Using PBE in the unnamed code, we searched for the pressure at which the volume per atom of CsPbCl3 (cubic perovskite) equalled 34.0 Å³ within 1.0 Å³. Calculations were limited to the settings -2, -1, 0, 3, 7, 15, 30, 50, 75 and 100 GPa.

The search started with a run at 30 GPa, which gave 23.6 Å³. The result so far was too low. Since pressure lowers the volume per atom, the next run used -1 GPa, which gave 39.7 Å³.

Treating the last two results as lying on a straight line gave an estimate of about 10.0 GPa, so the next run was made at 7 GPa, yielding 30.9 Å³. The linear estimate from the last two runs was about 4.2 GPa. The closest setting available was 3 GPa, and it gave 33.9 Å³. With the result inside the tolerance around the target of 34.0 Å³, the search finished after four runs.